Tuning the maximum atomic spin moment of BaSrFeBiO6 (F-43m) by pressure

The question is at which pressure the maximum atomic spin moment of BaSrFeBiO6 (F-43m) reaches 2.41 μB, within 0.01 μB. We answer it with optB86b-vdW calculations in VASP. We took the crystal structures from an earlier relaxation with PBEsol. Keep in mind that calculations are possible at 0, 2, 4, 6 and 8 GPa and at no other settings.

Run 1 is made at 0 GPa. Result: 2.44 μB. Because the opening run was made at an extreme setting and already gave a value that is too high, the search can only move in one direction. We continue with 2 GPa, which yields 2.43 μB.

From a linear estimate through the two most recent runs, the target should lie at about 6.0 GPa. The next run is at 6 GPa, the nearest available setting, and gives 2.39 μB. A straight line through the last two runs reaches the target at about 4.0 GPa. The nearest available setting is 4 GPa, which gives 2.41 μB. Since this value is within the tolerance, we stop here, after four runs.